This section finds the pressure that gives LiCuAgS2 (I-4m2) a density of 5.406 g/cm³. The tolerance is 0.030 g/cm³. PBEsol calculations in CP2K are used. Only the settings 0, 2, 4 and 8 GPa can be used.

We start at 8 GPa. The result is 5.646 g/cm³. The last result is too high, and pressure raises the density. The next setting is 4 GPa. It yields 5.410 g/cm³. The result meets the target of 5.406 g/cm³ within the tolerance. The search ends after two runs.